# Which strain along [0001] under uniaxial stress gives CaTiMoO6 (P312) the band gap we want

At what strain along [0001] under uniaxial stress does the band gap of CaTiMoO6 (P312) come to 2.576 eV (within 0.005 eV)? To find out, we ran PBE calculations in CP2K 2026.2. Runs can only be done at the following settings: -2, -1, 0, +1 and +2 %.

At −2 %, the first calculation gives 2.525 eV. The first run already used the setting at one end of the range, and the result came out too low. That leaves only the settings on one side, so the next run uses 0 %, which gives 2.578 eV. That lands within the tolerance, so we are done after two runs. Interpolated between the runs, exactly 2.576 eV falls at about −0.08 %.